This search asks at which pressure the volume per atom of ZrHfNbVO8 (I-4) reaches 10.49 Å³, within 0.02 Å³. PBEsol calculations in the unnamed plane-wave code answer it. For this question, the data set offers runs at 0, 1.5, 3, 4.5 and 6 GPa and nowhere else.

The search begins at 0 GPa, which gives 10.64 Å³.

The current value is too high, and pressure lowers the volume per atom. The search therefore continues with 1.5 GPa, where it finds 10.56 Å³.

A straight line through the two latest runs hits the target at roughly 2.8 GPa. At 3 GPa, the nearest available setting, the result is 10.48 Å³.

The result is close enough to the target, and no further run is needed.